For LaTiSO2 (P4/mmm), the pressure is varied until the calculated lattice parameter a equals 3.938 Å within 0.004 Å. All runs use SevenNet-l3i5 in SevenNet 0.13.0. Calculations are available only at the settings 0, 4, 8 and 12 GPa.

A first calculation at 0 GPa gives a value of 3.987 Å. At this stage the value was too high. It is known that pressure usually shortens the lattice parameters. The search therefore turned to 8 GPa, and the result was 3.937 Å.

This meets the target of 3.938 Å within the tolerance, and the search concludes after two runs. If the results are interpolated, the setting that gives exactly 3.938 Å is about 7.84 GPa.